The Young's modulus across crystals of space group P-6m2 that contain carbon: a search for a set value

The task is to find which of 9 crystals of space group P-6m2 that contain carbon has a Young's modulus of 44.1 GPa, within 10.0 GPa. The Young's modulus is calculated for one candidate at a time with PET-OMAD-S in UPET 0.3.1.

The candidates and their mean nearest-neighbour distance, known from earlier calculations, are as follows.

```
candidate  mean nearest-neighbour distance (Å)
Ta6AlSnC4                                 2.30
Sc2Cd2P2C                                 2.38
Ta6AlSiC4                                 2.28
TaMo4CN4                                  2.17
ZrAlWC                                    2.35
WMo2C3                                    2.18
TiNbAlC                                   2.30
Ta6AlGeC4                                 2.28
Sc2Pb2P2C                                 2.43
```

Earlier results for crystals of space group P-6m2 that contain carbon show that those with a larger mean nearest-neighbour distance mostly have a lower Young's modulus. This guides the choice of candidates.

The first candidate is TiNbAlC, with a calculated Young's modulus of 254.5 GPa. As the result lies above the target, Sc2Pb2P2C is chosen next for its larger mean nearest-neighbour distance of 2.43 Å. It yields 39.9 GPa. Sc2Pb2P2C meets the target with 39.9 GPa, after two runs.